Crystals that contain manganese: selection by Fermi velocity

Which of 8 crystals that contain manganese has a Fermi velocity of 4.69 ×10⁵ m/s, within 0.06 ×10⁵ m/s? To answer this, the Fermi velocity is computed with LDA, using VASP, for one candidate at a time. Structural relaxation was done separately, with PBEsol, before the properties were calculated.

The following table gives the known mean atomic mass of every candidate.

```
candidate  structure  mean atomic mass (u)
MnBi       NiAs type                 132.0
Mn2GaRh       P4/mmm                  70.6
MnW        CsCl type                 119.4
MnS        NiAs type                  43.5
MnNi2Sn      Heusler                  72.8
MnRh2Sn      Heusler                  94.9
MnCu3           Cmmm                  61.4
MnFeNi          P3m1                  56.5
```

Among crystals that contain manganese, a higher mean atomic mass has mostly gone with a higher Fermi velocity in earlier results, and the search makes use of this. Starting with MnNi2Sn, the search obtains a Fermi velocity of 4.06 ×10⁵ m/s. The value falls short of the target. The next choice is MnRh2Sn, which has a higher mean atomic mass of 94.9 u, and the calculation gives 3.75 ×10⁵ m/s. The value for MnRh2Sn runs against the expected trend and lies further from the target. Other factors besides the mean atomic mass play a part, and the search continues. Because the last result is too low, the search moves to a crystal with a higher mean atomic mass, namely MnBi (132.0 u). The result is 4.65 ×10⁵ m/s. Since this result is within the tolerance of the target value, the search among the candidates is complete.